Finding the biaxial strain in the (001) plane at which Ba3Ti2SnO9 (Cmmm) reaches a wanted band gap

For Ba3Ti2SnO9 (Cmmm), we ask which biaxial strain in the (001) plane gives a band gap of 2.186 eV, with a tolerance of 0.007 eV, and answer it with PBE runs in CP2K. Runs can be performed at -3, -2, -1 and 0 %, but not at any intermediate setting.

We start at 0 %, which gives 2.171 eV. Our first choice was an extreme setting, and its result was too low. All remaining candidates therefore lie on one side, and -2 % comes next, with a result of 2.240 eV. The target lies between the results at -2 % and 0 %, so we try -1 % in between, which gives 2.207 eV. Between the neighbouring settings -1 % and 0 % the result passes through 2.186 eV, yet neither run falls within the tolerance. Of the two, 0 % is closer, giving 2.171 eV. Interpolating linearly, we expect the target at roughly -0.4 %.